Screening of crystals of two elements for a specified Young's modulus

Among 16 crystals of two elements, the crystal with a Young's modulus of 437.5 GPa, within 10.0 GPa, was searched for by calculating candidates individually with PET-OMAD-S in UPET 0.3.1.

Earlier calculations provide the mean nearest-neighbour distance of each candidate. These are collected in the following table.

\begin{tabular}{lr}
\hline
candidate & mean nearest-neighbour distance (Å) \\
\hline
Li3Au (Cu3Au type) & 2.7888 \\
W3Si (Pm-3n) & 2.5233 \\
LiAl (Fd-3m) & 2.7358 \\
SbSe3 (P4/mmm) & 2.7657 \\
Zn3Sb (Cu3Au type) & 2.9400 \\
CdS (rock salt) & 2.7020 \\
PtSe (rock salt) & 2.6058 \\
HfAg (P4/nmm) & 2.8546 \\
Na3As (P6\_3/mmc) & 2.9428 \\
PdGe (Pnma) & 2.4862 \\
LuPd (CsCl type) & 2.9404 \\
MgPd (P4/mmm) & 2.7287 \\
Ge3C5 (P-43m) & 1.7666 \\
Si7Sn (P-43m) & 2.3932 \\
NaZn2 (cubic Laves) & 2.8182 \\
WO3 (Cmcm) & 1.8167 \\
\hline
\end{tabular}

For crystals of two elements, previous calculations indicate that those with a larger mean nearest-neighbour distance mostly have a lower Young's modulus, and the next candidate was chosen on this basis. For the first candidate, LiAl, the calculation gave 78.7 GPa. The result lies below the target. The next candidate, WO3, has a smaller mean nearest-neighbour distance (1.8167 Å) and gave 180.2 GPa. With the result below the target, the search moved to Ge3C5, whose mean nearest-neighbour distance is smaller at 1.7666 Å, and obtained 435.7 GPa. As the value lies within the tolerance, this is the crystal sought, found after three runs.